Selecting from crystals that contain gallium on the basis of band gap

Which of 11 crystals that contain gallium has a band gap of 0.680 eV, within 0.100 eV? To answer this, the band gap is calculated candidate by candidate at the PBEsol level using GPAW 26.7.0. The geometries used here were obtained from earlier relaxations with HSE06. Each candidate is listed below together with its mean atomic mass, which is known beforehand.

```
candidate   structure  mean atomic mass (u)
GaInS2            R3m                  62.2
GaWBiO6          P312                  62.1
GaBiSeO6         P312                  50.4
Ga3In2As5        Imm2                  81.3
GaHO2            Pnma                  25.7
Ga2In2Te5S         Cm                 103.9
Ga3SbN2        Cmc2_1                  59.8
Al4GaAsP4          Cm                  37.6
Zn2GaAgSe4      I-42m                  78.0
GaAsO3            R3m                  38.5
GaBiSO6          P312                  45.2
```

For crystals that contain gallium, earlier data suggest that the band gap is mostly smaller where the mean atomic mass is higher, which is used to direct the search.

1. Ga3In2As5 is calculated first and gives 0.000 eV.
2. Since the result lies below the target, the next candidate should have a lower mean atomic mass. The choice is GaInS2 (62.2 u), giving 0.557 eV.
3. Joining the two most recent results with a straight line indicates a mean atomic mass of roughly 58.0 u. Ga3SbN2, at 59.8 u, is the closest remaining choice and returns 0.685 eV.

Agreement with 0.680 eV is achieved within the tolerance, identifying this crystal as the one sought.